Our target is a volume per atom of 30.14 Å³ for K2AuAs (Cmcm), with a tolerance of 0.06 Å³. The quantity to vary is the biaxial strain in the (001) plane. Calculations are done with PET-MAD-S 1.6 in UPET. The allowed settings are -2, -1, 0, +1 and +2 %, and no others.

At 0 %, the calculation gives 29.47 Å³. Physics helps here: stretching a crystal usually gives it more volume. The current value is too low. So we move to +2 %. Its result is 30.11 Å³. This is within the tolerance. The search ends here.